Calculations with PBEsol in the unnamed code are used to determine the pressure at which Ba (bcc) attains a lattice parameter a of 4.38 Å, to within 0.03 Å. Only the settings 0, 1.5, 3 and 4.5 GPa are open to calculation, which means that the value in question has to be located within this fixed set.

The search opens with a run at 3 GPa, which gives 4.51 Å.
It is known that pressure usually shortens the lattice parameters. With the current value too high, this fixes the side on which the search must continue, and the run with 4.5 GPa returned 4.38 Å.
At 4.5 GPa the value of 4.38 Å is close enough to 4.38 Å, and the search is complete after two runs.